To find at which share of In replaced by Pb the lattice parameter c of In5SbAs4 (Cm) comes to 10.6638 Å, within 0.0050 Å, we ran calculations with PET-MAD-S 1.6+D3(BJ) in UPET 0.3.1. The available settings are limited to 0, 6.67, 10 and 20 %, and no runs are possible between or beyond them.

We start at 6.67 %, which gives 10.7058 Å. The value is too high, and a single run does not indicate the direction. A second run at 20 % therefore follows, and it gives 10.7740 Å.

The result moved away from the target. The next run therefore goes to the other side, at 0 %, and gives 10.6670 Å. This is within the tolerance, so the search ends here after three runs.